### Strain along [010] under uniaxial stress and the volume per atom of LiAuTe (Fddd)

For LiAuTe (Fddd), we look for the strain along [010] under uniaxial stress at which the volume per atom equals 26.849 Å³ within a tolerance of 0.010 Å³. The answer is found by running PBE calculations in VASP 6.6.1 at several settings. The settings available for runs are -3, -1.5, 0, +1.5 and +3 %, and each run uses exactly one of them.

The initial run is made at -1.5 % and gives 26.895 Å³.

The result up to here was too high. Given that stretching a crystal usually gives it more volume, the appropriate next setting was -3 %, and it gave 26.843 Å³.

As this lies within the tolerance of the target, the search ended at this point.

The interpolated setting for exactly 26.849 Å³ lies at about -2.83 %.